A formation energy of -0.17 eV/atom, to within 0.03 eV/atom, is wanted from among 12 crystals of space group C222. The formation energy is worked out in GPAW 26.7.0 with PBEsol, one crystal at a time. Each candidate has a known volume per atom from earlier calculations. They are as follows.

```
candidate    volume per atom (Å³)
V3Si4As2                    13.17
SiGeSn2                     21.76
TiAl8Au3                    17.48
GaInSb2                     24.63
Ti2NbVSi8                   13.65
Al8NiAgIr2                  15.52
Ta3Si4As2                   14.93
Al8Cu3Ru                    14.84
ZrHfTi2Si8                  15.00
Hf2TaSi2Ge4                 16.25
Nb3Si4As2                   14.91
HfV3Si4Ge4                  14.26
```

Among crystals of space group C222, a larger volume per atom has mostly gone with a higher formation energy in earlier results. The search uses this as a guide, within crystals of space group C222.

HfV3Si4Ge4 is calculated first and gives -0.38 eV/atom.

Since the value is too low, TiAl8Au3 is chosen for its larger volume per atom of 17.48 Å³. Its result is -0.16 eV/atom.

This crystal is the one sought. The search is complete after two runs.